**Locating a required effective electron mass among crystals of two elements**

The question is which of 12 crystals of two elements reaches an effective electron mass of 0.28 mₑ to within 0.02 mₑ. Candidates are calculated one after another with rev-vdW-DF2 in VASP.

Earlier calculations give the following values of band gap for the candidates.

```
candidate	structure	band gap (eV)
GaS	R-3m	1.379
MgCl2	Pmma	4.243
B2Te3	R-3c	0.346
HCl	Cmc2_1	5.630
Tl4O3	P2_1/m	0.732
PF5	P6_3/mmc	7.096
PbO	Cmce	1.690
SrO	P4/nmm	3.204
GeF2	P2_12_12_1	4.083
SrS	rock salt	2.388
MgCl2	R-3m	5.406
SiS2	P2_1/c	2.877
```

The choice is guided by earlier results for crystals of two elements: in most of them, a larger band gap is accompanied by a larger effective electron mass.

Candidate 1: MgCl2 (Pmma). Result: 0.38 mₑ. Too high. Moving to a smaller band gap, the search takes SrO, whose band gap is 3.204 eV, and obtains 0.38 mₑ. This is too high, so a crystal with a smaller band gap is taken next: SrS, with 2.388 eV. It gives 0.41 mₑ. Deviation from the rule for SrS: result further from target. The band gap is not all that counts. Search continued. Since the value lies above the target, GaS is chosen for its smaller band gap of 1.379 eV. Its result is 0.18 mₑ. On a linear estimate the target corresponds to a band gap of about 1.818 eV. Among those left, PbO lies closest with 1.690 eV. Its result is 0.28 mₑ. This crystal is therefore the one sought, and no further candidates are examined.